The task was to set the pressure so that Sn (I4_1/amd) had a density of 7.415 g/cm³, within 0.040 g/cm³. Calculations with r2SCAN in the unnamed plane-wave code answered it. Runs were possible only at 0, 2, 4, 6 and 8 GPa.

The first run was at 6 GPa. It gave 7.814 g/cm³.
Pressure raises the density. The value so far was too high, so this fixed the side to search. We ran 4 GPa and obtained 7.616 g/cm³.
We drew a straight line through the last two results. It hit the target near 2.0 GPa. We ran the closest setting, 2 GPa, and got 7.397 g/cm³.
The result was close enough to the target of 7.415 g/cm³. The search ended after three runs.

For reference, every run is listed below in the order it was made.

```
pressure (GPa)  density (g/cm³)
6                         7.814
4                         7.616
2                         7.397
```